Searching crystals of space group C2/m for a given effective electron mass

Target: an effective electron mass of 0.32 mₑ, within 0.01 mₑ. Candidates: 14 crystals of space group C2/m. Method: r2SCAN in the unnamed code, one calculation at a time. The table lists the band gap of each candidate. The values come from earlier calculations.

| candidate | band gap (eV) |
|---|---|
| GdGa3O6 | 3.14 |
| Si3SnO8 | 4.32 |
| Al2Ga2SiO8 | 4.44 |
| In2Ge2O7 | 2.75 |
| CdSn5S6 | 0.36 |
| Na2Ag7P3 | 0.94 |
| Sc2Sn2O7 | 3.54 |
| Cd2P2O7 | 3.74 |
| SrCaCd4As4 | 0.70 |
| MgP2O6 | 5.88 |
| MgSb2O6 | 2.10 |
| MgAs2O6 | 3.27 |
| Na2CO3 | 4.84 |
| Cs2BiSbTe4 | 1.01 |

Earlier results for crystals of space group C2/m show a trend. Those with a larger band gap mostly have a larger effective electron mass. This guides the choice.

First candidate: In2Ge2O7, giving 0.27 mₑ.

The value falls short. The choice moves to a larger band gap: MgAs2O6, at 3.27 eV. It gives 0.45 mₑ.

A straight line through the last two results puts the target at a band gap of about 2.89 eV. Of the candidates left, GdGa3O6 comes nearest, at 3.14 eV. It gives 0.32 mₑ.

That is close enough to 0.32 mₑ. This crystal is the answer.